Goal: an elastic constant C44 of 39.34 GPa, within 2.00 GPa, among 12 crystals that contain strontium. The elastic constant C44 comes from PET-OMAD-S calculations in UPET, one candidate at a time. Earlier calculations already give the mean nearest-neighbour distance for every candidate. These values are collected in the following table.

| candidate | mean nearest-neighbour distance (Å) |
|---|---|
| SrWSe4 (I4_1/a) | 2.4576 |
| SrLiP (P6_3/mmc) | 2.7356 |
| RbSr2AsI2 (P-6m2) | 3.3107 |
| SrSi2 (P4_132) | 2.6611 |
| SrZnCdAs2 (P3m1) | 2.7233 |
| SrAgGe3 (I4mm) | 2.7408 |
| Sr2ScAsO6 (P4/mmm) | 2.0671 |
| SrGa2Ir3 (P6/mmm) | 2.6377 |
| SrCuP (P6_3/mmc) | 2.6141 |
| Sr2AlCdHg4 (R-3m) | 3.1277 |
| SrAg4SbAs (R3m) | 2.7859 |
| SrMg2Sb2 (P-3m1) | 2.9555 |

For crystals that contain strontium, those whose mean nearest-neighbour distance is larger have mostly had an elastic constant C44 that is lower, according to earlier results. That guides which candidate comes next.

The first candidate is SrAgGe3, and its elastic constant C44 comes out as 27.65 GPa.

Since the value is too low, a smaller mean nearest-neighbour distance is needed. SrCuP has 2.6141 Å and gives 41.89 GPa.

A straight line through the last two results puts the target at a mean nearest-neighbour distance of about 2.6368 Å. Of those left, SrGa2Ir3 comes nearest (2.6377 Å). It gives 82.91 GPa.

Against the tendency, SrGa2Ir3 moved the value away from the target. Mean nearest-neighbour distance is clearly not all that counts. I continue. Since the value is too high, a larger mean nearest-neighbour distance is needed. SrLiP has 2.7356 Å and gives 37.95 GPa.

So this is the crystal that fits the target of 39.34 GPa. The search ends after four runs.